Finding a crystal with a set change in volume per atom among point defects in crystals that contain selenium

Which of 13 point defects in crystals that contain selenium has a change in volume per atom of 0.45 %, within 0.10 %? I calculate the change in volume per atom one candidate at a time with r2SCAN+D3(BJ) in VASP. The table below lists the distance to the site's neighbours of every candidate, taken from earlier calculations.

| candidate | crystal structure | defect | mean distance to neighbours (Å) |
|---|---|---|---|
| TaWTe2Se2 | P3m1 | P-doped, cell of 24 atoms | 2.44 |
| WMoSeS3 | P3m1 | Fe-doped, cell of 24 atoms | 2.35 |
| Bi4Se3 | R-3m | Te-doped, cell of 28 atoms | 3.05 |
| WMoTeSe3 | P3m1 | 25% In | 2.70 |
| W4Te2Se3S3 | P3m1 | Bi-doped, cell of 36 atoms | 2.89 |
| TiPt3Se7S | Pm | 7.14% Br | 2.65 |
| WMoTe2Se2 | P3m1 | Nb-doped, cell of 24 atoms | 2.66 |
| NbWMo2Se8 | Pmm2 | As-doped, cell of 24 atoms | 2.55 |
| GaSe | P-6m2 | Ag-doped, cell of 32 atoms | 2.52 |
| Mo2SeS3 | Imm2 | W-doped, cell of 24 atoms | 2.47 |
| Ga4Se3S | Pm | I-doped, cell of 32 atoms | 2.77 |
| GeSeS | P-3m1 | In-doped, cell of 24 atoms | 2.57 |
| TiMoTe2Se2 | P3m1 | P-doped, cell of 24 atoms | 2.39 |

Earlier results for point defects in crystals that contain selenium show that those with a larger distance to the site's neighbours mostly have a larger change in volume per atom. I use this to guide the choice.

The search begins with As-doped NbWMo2Se8, with a change in volume per atom of -0.16 %.

Below the target, so the next candidate should have a larger distance to the site's neighbours. Nb-doped WMoTe2Se2, at 2.66 Å, gives 0.43 %.

It matches the target of 0.45 %, and I stop after two runs.